The volume per atom of 9 crystals that contain barium is calculated one candidate at a time, with PET-OMat-S in UPET 0.3.1, until one reaches 26.300 Å³ within 0.900 Å³.

The candidates and their known mean atomic mass are as follows.

```
candidate   structure  mean atomic mass (u)
BaCu2S3          Cmcm                  60.1
BaTi2PbO6        Amm2                  53.6
Ba2SrTi3O9       P4mm                  43.3
BaSnS3       P6_3/mmc                  70.4
BaZrAl2O6      P4/mmm                  37.9
Ba4Si7Ge           C2                  68.2
Ba2ScTaS6         R-3                  69.3
Ba4TeSe3        Pm-3m                 114.2
BaLa3As3S       P-6m2                 101.4
```

For crystals that contain barium, earlier results link a higher mean atomic mass to a larger volume per atom in most cases. The choice follows this rule.

The search starts with BaZrAl2O6, which gives 10.784 Å³.

The value falls short of the target, so the next candidate has a higher mean atomic mass. BaSnS3, at 70.4 u, gives 26.772 Å³.

This meets the target within the tolerance, so the search ends here with this crystal.